Finding the strain along a shortest lattice vector under uniaxial stress that gives Hf2Se3S (single layer) a chosen minimum direct gap

Here is our question. At which strain along a shortest lattice vector under uniaxial stress does the minimum direct gap of Hf2Se3S (single layer) reach 2.16 eV, within 0.01 eV? We answer it with PBE0@PBE calculations in GPAW. The crystal structures were relaxed before these calculations. This was done with another method, PBEsol. Only the following settings can be chosen for a run: -1.6, -0.8, 0, +0.8 and +1.6 %.

The first run is at +0.8 %. It gives 2.13 eV. The result is below the target. We do not yet know the direction to move. We try 0 % and get 2.08 eV. From the last two runs, a linear estimate gives about +1.28 %. The nearest available setting is +1.6 %. It yields 2.15 eV. We are done. The run at +1.6 % gives 2.15 eV, close enough to 2.16 eV. In total we needed three runs.

For reference, the following table collects all the runs in the order we made them.

```json
[
  {"strain (%)": 0.8, "minimum direct gap (eV)": 2.13},
  {"strain (%)": 0, "minimum direct gap (eV)": 2.08},
  {"strain (%)": 1.6, "minimum direct gap (eV)": 2.15}
]
```